A search for a target shortest interatomic distance of Si (diamond) by adjusting the biaxial strain in the plane normal to [001]

The question here is which biaxial strain in the plane normal to [001] brings the shortest interatomic distance of Si (diamond) to 2.347 Å within 0.001 Å. It is answered with r2SCAN calculations in the unnamed plane-wave code. The choice is limited to -1.74, -1.51, -1.04 and 0 %, because runs were possible only at these settings.

Starting at 0 % gives a value of 2.357 Å.

Up to this point the value was too high. It is known that stretching a crystal usually moves its atoms apart, so the search moved to -1.04 % and obtained 2.347 Å.

The difference from the target is within the tolerance, and the search was complete after two runs.